## Searching bismuth-doped crystals for a target change in volume per atom

Among 12 bismuth-doped crystals, one with a change in volume per atom of 4.6 % is sought. The tolerance is 0.2 %. Candidates are calculated one after the other with MACE-MPA-0+D3(BJ) in MACE. Earlier calculations give the distance to the site's neighbours of each candidate. The table lists them.

| candidate | crystal structure | defect | mean distance to neighbours (Å) |
|---|---|---|---|
| Mo2TeSeS2 | P3m1 | Bi-doped, cell of 24 atoms | 2.85 |
| Mo4SeS7 | Pm | Bi-doped, cell of 24 atoms | 2.64 |
| Ga4TeSe2S | P3m1 | Bi-doped, cell of 32 atoms | 2.70 |
| InS | R3m | Bi-doped, cell of 28 atoms | 2.84 |
| MgGa2O4 | spinel | Bi-doped, cell of 28 atoms | 2.19 |
| Mg2SeS | P3m1 | Bi-doped, cell of 32 atoms | 2.73 |
| Cd2TeSe | P3m1 | Bi-doped, cell of 32 atoms | 2.99 |
| HfPtSnSe6 | P3m1 | Bi-doped, cell of 36 atoms | 2.84 |
| TiSn3Se8 | P-3m1 | Bi-doped, cell of 36 atoms | 2.86 |
| HfSn3S8 | Cm | Bi-doped, cell of 24 atoms | 2.73 |
| CdTe | zinc blende | Bi-doped, cell of 32 atoms | 2.82 |
| In4TeSeS2 | P3m1 | Bi-doped, −1.5% biaxial strain in the (0001) plane, cell of 32 atoms | 2.88 |

The candidates are bismuth-doped crystals. For such bismuth-doped crystals, earlier results link a larger distance to the site's neighbours with a smaller change in volume per atom in most cases. The choice relies on this link.

1. Bi-doped InS is calculated first. Its change in volume per atom is 2.7 %.
2. The value falls short. A smaller distance to the site's neighbours should help. Bi-doped Mo4SeS7 has 2.64 Å and gives 3.0 %.
3. The result is too low. Next comes Bi-doped MgGa2O4, with a smaller distance to the site's neighbours of 2.19 Å. Its value is 5.3 %.

No crystal was found. By the guiding rule, the distance to the site's neighbours should lie between 2.19 Å and 2.64 Å. None of the remaining candidates has a distance to the site's neighbours in that window. The nearest value was 5.3 %, for Bi-doped MgGa2O4. The target was 4.6 %.